### A search among films with (001) faces for a given ionisation energy

Calculations with PBE in VASP, one candidate at a time, are to find which of 9 films with (001) faces has an ionisation energy of 5.1 eV within 0.1 eV. The geometries come from an earlier relaxation with r2SCAN.

The following table gives, for each candidate, the band gap obtained in earlier calculations.

| candidate | crystal structure | film | band gap (eV) |
|---|---|---|---|
| YSc4N5(001) | I4/m | 9.1 Å | 0.167 |
| LuVO4(001) | I4_1/a | 5.5 Å | 2.971 |
| InI(001) | Cmcm | 7.0 Å | 1.903 |
| HfO2(001) | Pbca | 5.1 Å | 3.269 |
| SiO2(001) | rutile | 6.7 Å | 2.490 |
| Sc2TaNbO8(001) | Immm | 10.3 Å | 2.025 |
| ZrO2(001) | P2_1/c | 7.8 Å | 3.856 |
| ZrHfO4(001) | P-42_1m | 12.9 Å | 3.584 |
| Si(001) | diamond | 8.2 Å, H-capped | 1.486 |

The choice is guided by earlier results for films with (001) faces, in which the ionisation energy is mostly higher where the band gap is larger. The search starts with SiO2(001), which gives 6.8 eV. Too high. Moving to a smaller band gap, the next candidate is YSc4N5(001) (0.167 eV), which gives 3.4 eV. A straight line through the two latest results suggests a band gap near 1.329 eV. The remaining crystal closest to it is Si(001) (1.486 eV), with a result of 5.1 eV. At 5.1 eV, Si(001) meets the target, after three runs in all.